The aim is to find the biaxial strain in the (001) plane at which MgCdS2 (P-4m2) attains a mean nearest-neighbour distance of 2.4741 Å, to within 0.0006 Å. Calculations with PBEsol in VASP provide the answer. Only the settings 0, +1, +2 and +3 % enter the calculations, so the answer must come from among them.

Starting at 0 %, we find 2.4658 Å. The value so far is too low. Since stretching a crystal usually moves its atoms apart, the search moves to +2 %, which gives 2.4744 Å. The value now falls within the tolerance, which ends the search after two runs.